To find which of 9 aluminium-doped crystals has a maximum gap near the Fermi level of 1.52 eV within 0.05 eV, candidates are calculated one at a time with PBEsol in GPAW 26.7.0. The following values of distance to the site's neighbours come from earlier calculations on the candidates.

| candidate | crystal structure | defect | mean distance to neighbours (Å) |
|---|---|---|---|
| Si4SnC5 | P3m1 | Al-doped, cell of 40 atoms | 2.0025 |
| Sc3InN4 | Pmmm | Al-doped, cell of 32 atoms | 2.1561 |
| SiGe3O8 | C2/m | Al-doped, cell of 36 atoms | 1.8971 |
| GaAs | wurtzite | Al-doped, cell of 36 atoms | 2.4585 |
| Cu2ZnSnS4 | I-4 | Al-doped, cell of 32 atoms | 2.2833 |
| ZnSnO3 | R3c | Al-doped, cell of 40 atoms | 1.9654 |
| Ge3Sn3N8 | R-3m | Al-doped, cell of 28 atoms | 2.0422 |
| Si7Ge5 | Cm | Al-doped, cell of 24 atoms | 2.4269 |
| Si3Ge5 | R3m | Al-doped, cell of 32 atoms | 2.4433 |

Among aluminium-doped crystals, a larger distance to the site's neighbours has mostly gone with a smaller maximum gap near the Fermi level in earlier results, and the search uses this as a guide.

Starting with Al-doped Si3Ge5, the maximum gap near the Fermi level comes out at 0.30 eV. The result is below the target. The next candidate, Al-doped Ge3Sn3N8, has a smaller distance to the site's neighbours of 2.0422 Å and gives 0.76 eV. Too low, so Al-doped SiGe3O8 is tried next, with a smaller distance to the site's neighbours of 1.8971 Å. Its result is 2.38 eV. A linear estimate places the target at a distance to the site's neighbours of about 1.9741 Å. The nearest candidate still available is Al-doped ZnSnO3, with 1.9654 Å, and its result is 1.52 eV. With this result the target is met, and the search among the crystals is complete.